The aim is to find, among 13 crystals of two elements, a crystal whose effective electron mass is 0.12 mₑ within 0.01 mₑ. Each candidate is calculated in turn with PBE+D3(BJ) in CP2K 2026.2. The following values of minimum direct gap for the candidates come from earlier calculations.

| candidate | structure | minimum direct gap (eV) |
|---|---|---|
| P2S3 | Pnma | 0.83 |
| InP | zinc blende | 0.55 |
| PbO | P4/nmm | 2.00 |
| SrCl2 | fluorite | 5.55 |
| K3Sb | P6_3/mmc | 0.51 |
| In2O3 | Ia-3 | 0.89 |
| In2Te5 | I4/m | 0.97 |
| SiS2 | Ibam | 2.90 |
| Al2O3 | R-3 | 5.86 |
| In2S3 | Cc | 1.45 |
| BP | R-3m | 2.48 |
| GeSe2 | P3_221 | 1.06 |
| BP | zinc blende | 3.46 |

Within crystals of two elements, minimum direct gap and effective electron mass mostly rise together in earlier results, with a larger minimum direct gap giving a larger effective electron mass. This guides which candidate comes next. The first calculation, for Al2O3, gives 0.40 mₑ. That lies above the target. Choosing a smaller minimum direct gap leads to BP (zinc blende), at 3.46 eV, which gives 0.31 mₑ. The result is too high. Next is In2S3, whose minimum direct gap is smaller at 1.45 eV, and it gives 0.19 mₑ. Since the value is too high, P2S3 follows, with its smaller minimum direct gap of 0.83 eV. The result is 0.33 mₑ. Contrary to the rule of thumb, P2S3 lands further from the target. Minimum direct gap alone does not decide the outcome, and the search continues. Since the value is too high, K3Sb follows, with its smaller minimum direct gap of 0.51 eV. The result is 0.12 mₑ. This crystal is the one that was looked for, so the search ends here.